Our aim is a Poisson's ratio of 0.176 for SiC (zinc blende), within 0.001, by choosing the strain along [110] under uniaxial stress. We find the right setting through PBEsol calculations done with Quantum ESPRESSO 7.5. Only the following settings can be computed: -2, -1, 0, +1 and +2 %.

A first run at 0 % gives a value of 0.171.

That lies below the target. To see which direction helps, we add a run at +1 %, and obtain 0.166.

A straight line through the last two runs reaches the target at about -1.0 %. The nearest setting available is -1 %, which gives 0.176.

This is within the tolerance, so the search ends here.